Which of 16 crystals that contain mercury has a mean nearest-neighbour distance of 2.46 Å, within 0.02 Å? We calculate the mean nearest-neighbour distance for one candidate at a time, with PET-OMAD-S in UPET 0.3.1.

We start from the mean atomic mass, which is known for all candidates:

```
candidate      structure  mean atomic mass (u)
Zn3HgSe4             R3m                  89.1
Zn3Hg3TeS5          P3m1                  90.5
Cd2HgTe3           I-4m2                 134.7
Hg2PbP2             Cmcm                 134.1
HgCdTe2           Pmc2_1                 142.1
Cu2HgSnTe4         I-42m                 119.6
Zn2Hg2Te3Se          R3m                 124.2
CdHgS2             P-4m2                  94.3
HgSnTeSe          P4/mmm                 131.5
CdHg2Te3           I-4m2                 149.4
TlHg           CsCl type                 202.5
SrHg2AsP            P4mm                 118.9
Hg5TeSe4           I-4m2                 144.6
Mg2ZnCdHg2Te6       Pmm2                 116.1
Ga2HgS4             Ama2                  66.9
Cd3HgSe4             R3m                 106.7
```

The mean atomic mass helps us here. In earlier results for crystals that contain mercury, crystals with a higher mean atomic mass mostly also had a larger mean nearest-neighbour distance.

1. Our first choice is Hg2PbP2. The calculated mean nearest-neighbour distance is 2.61 Å.
2. The result is too high. A crystal with a lower mean atomic mass should help. We choose Mg2ZnCdHg2Te6, at 116.1 u, and get 2.76 Å.
3. This goes against our guide. The result for Mg2ZnCdHg2Te6 is further from the target. Clearly the mean atomic mass does not decide everything. The search goes on. Since the value is too high, the next candidate is Ga2HgS4, whose mean atomic mass is lower (66.9 u). Result: 2.31 Å.
4. The straight line through the last two results reaches the target at a mean atomic mass of about 83.3 u, and Zn3HgSe4 (89.1 u) is closest among those left. It gives 2.46 Å.

This is the crystal we want. It took four runs to find it.